Which of the crystals that contain selenium has the wanted formation energy?

Which of 15 crystals that contain selenium has a formation energy of -1.36 eV/atom, within 0.05 eV/atom? We calculate the formation energy with PBE+D4 in CP2K, one candidate at a time.

The table below lists the mean atomic mass of each candidate, which is already known.

```
candidate     structure  mean atomic mass (u)
Li4SeS             R-3m                  23.1
Zn8Te4SeS3        I-4m2                  75.5
GaInSe2          P6_3mc                  85.6
ZnCd5Se3S3         P3m1                  80.0
BiSb3Te3Se2S         Cm                 114.7
BiSb3TeSe2S3         Cm                  95.6
Bi2Sb2Te3Se3         Pm                 128.1
Ga2TeSe           P-6m2                  86.5
AuSe3            P4/mmm                 108.5
CuSe           P4_2/mmc                  71.3
Li3PSeS3             Cm                  28.4
BaMgSe2            R-3m                  79.9
In4TeSe2S          P3m1                  97.1
CdSe           wurtzite                  95.7
Zn2HgSe2S         I-4m2                  86.9
```

We can narrow the search with a trend seen in earlier results for crystals that contain selenium: those with a higher mean atomic mass mostly also have a higher formation energy.

The search starts with In4TeSe2S, which gives -0.46 eV/atom.

The value lies above the target. We therefore choose a crystal with a lower mean atomic mass, namely Li3PSeS3 (28.4 u), which gives -0.94 eV/atom.

Since the result is above the target, we look for a lower mean atomic mass. Li4SeS, at 23.1 u, gives -1.33 eV/atom.

Since this is close enough to -1.36 eV/atom, we have found the crystal and stop here after three runs.